# Searching crystals of space group P2/m that contain antimony for a target formation energy

Using PBEsol in GPAW, we look through 9 crystals of space group P2/m that contain antimony one by one for a formation energy of −0.0926 eV/atom, within 0.0200 eV/atom. We already have the mean atomic mass for all the candidates. It is given in the table below.

```
candidate,mean atomic mass (u)
Mg3SbAs,54
SrTiZn4Sb4,88
SrZrZn4Sb4,93
Mn3WSb4,104
Cu3AuSb4,109
NiSbSe4,83
InAu3Sb,165
TaSbO5,55
SrTaZn4Sb4,102
```

The choice is guided by earlier results for crystals of space group P2/m that contain antimony, in which candidates with a higher mean atomic mass mostly have a higher formation energy.

1. The first candidate is SrTiZn4Sb4, and its formation energy comes out as −0.2056 eV/atom.
2. The value falls short of the target, which points to a higher mean atomic mass. The next candidate is SrZrZn4Sb4, with 93 u, giving −0.2390 eV/atom.
3. Contrary to the rule of thumb, SrZrZn4Sb4 takes us further from the target. The mean atomic mass evidently does not decide everything, and we carry on. Since the value is too low, a crystal with a higher mean atomic mass comes next. That is SrTaZn4Sb4, at 102 u, and it yields −0.0931 eV/atom.

That matches the target of −0.0926 eV/atom, and the search stops after three runs.